On the dependence of the elastic constant C33 of PbTiO3 (P4mm) on pressure

The question taken up next concerns PbTiO3 (P4mm): which pressure gives it an elastic constant C33 of 212.5 GPa, to within 10.0 GPa? It is settled by calculations with PBEsol in Quantum ESPRESSO 7.5. Calculations are available at 0, 4, 8 and 12 GPa and at no other settings.

We begin at 4 GPa, where the calculation yields 139.8 GPa. With only one value, and that one below the target, the direction of the next step is not yet known. A run at 12 GPa is therefore added, giving 268.0 GPa.

A linear estimate from the last two results puts the target near 8.5 GPa. The closest setting that can be used is 8 GPa, where the result is 208.9 GPa. The target of 212.5 GPa is thereby met within the tolerance, after three runs in all.

All runs described above are collected in the following table, in the order in which they were carried out.

| pressure (GPa) | C33 (GPa) |
|---|---|
| 4 | 139.8 |
| 12 | 268.0 |
| 8 | 208.9 |